## Finding the pressure that gives TiO2 (I4_1/amd) a chosen birefringence

Using PBEsol in Quantum ESPRESSO 7.5, we look for the pressure that brings the birefringence of TiO2 (I4_1/amd) to -0.1231, within 0.0007. Calculations are available at 0, 2, 4 and 6 GPa and at no other settings.

As a starting point, we take 0 GPa. The result is -0.1113. The first run was made at an extreme setting, and the result was above the target. This leaves settings on one side only. We therefore try 2 GPa next and obtain -0.1172.

A linear estimate from the last two runs puts the target near 4.0 GPa. The nearest setting we can use is 4 GPa. It gives -0.1232. This meets the tolerance, and the search finishes.